At which share of O replaced by S does the volume per atom of SrO (rock salt) come to 26.82 Å³, within 0.50 Å³? I settle this with PET-OMAD-S calculations in UPET. The protocol allows runs at 0, 25, 50, 75 and 100 % and at no other settings.

At 0 %, the first calculation yields 16.82 Å³. The first run, at the extreme end of the available settings, gave a result that was too low, so only the settings on one side of it remain. I continue with 50 %, which gives 22.30 Å³. From a straight line through the last two results, I expect the target near 91 %. At 100 %, the nearest setting I can use, the result is 26.59 Å³. This is within the tolerance, so I stop here.